Here is a search problem. Which of these 9 crystals that contain gallium has a maximum zone-centre phonon frequency without LO shift of 476 cm⁻¹ to within 5 cm⁻¹? We answer it with VASP at the PBE+D3(BJ) level, one candidate after another.

Here is the mean nearest-neighbour distance of each candidate, taken from earlier calculations.

| candidate | structure | mean nearest-neighbour distance (Å) |
|---|---|---|
| GaIn3Se4 | Pm | 2.587 |
| AlGaSeS | P3m1 | 2.395 |
| GaSbAs2 | P3m1 | 2.538 |
| Ga2In2SeS3 | P3m1 | 2.476 |
| Ga4Te3S | P3m1 | 2.523 |
| GaInTe2 | R3m | 2.697 |
| GaAlAs2 | P3m1 | 2.454 |
| Ga3InSeS3 | P3m1 | 2.426 |
| GaAs | NiAs type | 2.669 |

For crystals that contain gallium, earlier results show the mean nearest-neighbour distance and the maximum zone-centre phonon frequency without LO shift mostly moving in opposite directions, so a larger mean nearest-neighbour distance suggests a lower maximum zone-centre phonon frequency without LO shift. That guides our choice.

As a first try we take GaIn3Se4. The calculated maximum zone-centre phonon frequency without LO shift is 254 cm⁻¹. Being below the target, the result points to a smaller mean nearest-neighbour distance. For AlGaSeS (mean nearest-neighbour distance 2.395 Å), the calculation gave 474 cm⁻¹. This crystal meets the target, and we have found it after two runs.